It was to be found which of 10 point defects in crystals that contain oxygen reaches a substitution energy of 5.55 eV, within 0.20 eV. For this, the candidates were calculated one at a time with AM05, using SIESTA 5.4.2.

For each candidate the change in volume per atom was known beforehand from earlier calculations, as shown in the following table.

```
candidate	crystal structure	defect	change in volume (%)
Sr2CuO4	I4/mmm	N-doped, cell of 35 atoms	0.88
MgZn2CdO4	Pmm2	In-doped, −3% biaxial strain in the (100) plane, cell of 32 atoms	0.60
ZnBeO2	I-42d	Bi-doped, cell of 32 atoms	5.42
ZnO	zinc blende	Pt-doped, cell of 32 atoms	1.47
Cu2O	Pn-3m	F-doped, cell of 24 atoms	2.89
Ba3Nb2O8	R-3m	Ta-doped, cell of 26 atoms	0.09
BaNbO3	P6_3/mmc	Cs-doped, cell of 30 atoms	1.46
RhBO3	R-3c	Pt-doped, cell of 40 atoms	1.28
LiAg3O2	Ibam	Cd-doped, cell of 24 atoms	4.67
WO3	P4/ncc	Nb-doped, cell of 32 atoms	3.92
```

For point defects in crystals that contain oxygen, a larger change in volume per atom has been found in earlier results to go mostly with a higher substitution energy. The choice was guided by this. The search was started with N-doped Sr2CuO4, which gave 4.16 eV. To bring the result up, Pt-doped ZnO was taken next, as its change in volume per atom of 1.47 % is larger. It gave 5.62 eV. This lies within the tolerance, and the search was stopped after two runs, with this crystal as the result.